We search 13 crystals of space group P-62m that contain iridium for a formation energy of -0.58 eV/atom, within 0.02 eV/atom, calculating one candidate after another with PBEsol in the unnamed code.

Earlier calculations give the volume per atom of each candidate. The table below lists them.

```
candidate    volume per atom (Å³)
ThZnIr                       19.9
ScIrAs                       16.1
ThGaIr                       20.0
ThCdIr                       21.7
Sc3Al3Ga2Ir                  17.3
Zr3Al3PdIr2                  17.1
Ti3In3Ir2                    17.3
HfIrSi                       15.4
Al2Ir                        14.4
ThAlIr                       20.1
ThInIr                       22.1
ThIrPb                       22.9
LaCdIr                       22.2
```

The choice follows a trend seen for crystals of space group P-62m that contain iridium. Earlier results show that a larger volume per atom mostly comes with a higher formation energy. The first calculation, for Sc3Al3Ga2Ir, gives a formation energy of -0.81 eV/atom. Since that is too low, we choose ThAlIr, with a larger volume per atom of 20.1 Å³, and obtain -0.93 eV/atom. ThAlIr went the wrong way despite its volume per atom. So volume per atom alone does not decide it, and the search goes on. Since that is too low, we choose LaCdIr, with a larger volume per atom of 22.2 Å³, and obtain -0.48 eV/atom. From the last two results, a straight line gives a volume per atom of about 21.7 Å³. Closest among the rest is ThCdIr at 21.7 Å³, which gives -0.57 eV/atom. That matches the target -0.58 eV/atom within the tolerance, so this is the crystal we wanted.